Calculations with PET-OMat-S in UPET, performed for one candidate at a time, were used to find which of 12 crystals that contain zirconium has an elastic constant C33 of 270 GPa, within 10 GPa.

The formation energy of each candidate, known from earlier calculations, is listed in the following table.

```
candidate           formation energy (eV/atom)
ZrRu2N3 (P-3m1)                         -0.261
ZrNiRuSi2 (I-4m2)                       -0.774
ZrHf4Ta5Si6 (P3)                        -0.613
CaZrNi6B (P4mm)                         -0.308
ZrAl2W3C2 (P3m1)                        -0.208
ZrCoRuSi2 (I-4m2)                       -0.769
ZrAl3 (I4/mmm)                          -0.475
ZrHfTaN3 (P3m1)                         -1.529
ZrMoN2 (P4/mmm)                         -0.963
ZrHf2CN2 (I4mm)                         -1.581
ZrHfAl2Au2 (P-62m)                      -0.613
ZrHf4NbN6 (P3m1)                        -1.680
```

The choice of the next candidate was based on earlier results for crystals that contain zirconium, in which a higher formation energy mostly accompanies a lower elastic constant C33.

For ZrHf2CN2, the first candidate, the calculated elastic constant C33 is 489 GPa.

Next, ZrHf4Ta5Si6 was chosen for its higher formation energy of -0.613 eV/atom, since the previous value was too high. It yields 271 GPa.

Accordingly, this is the crystal being sought, found after two runs.